Target: in-plane stress of CdCl2 (R-3m) equal to 0.94 GPa, tolerance 0.10 GPa. Variable: biaxial strain in the (0001) plane. Method: PET-OMat-S+D3(BJ). Program: UPET 0.3.1. Runs are available only at the following settings: -1.5, -0.75, +0.75 and +1.5 %.

The initial calculation at -1.5 % yields -1.04 GPa. The current result is too low. It is known that more stretching needs more tensile stress. Accordingly, -0.75 % is chosen next. Result: -0.51 GPa. Assuming a linear dependence between the last two runs gives +1.30 %. The closest setting available, +1.5 %, yields 0.92 GPa. The search is terminated: the tolerance is satisfied after three runs.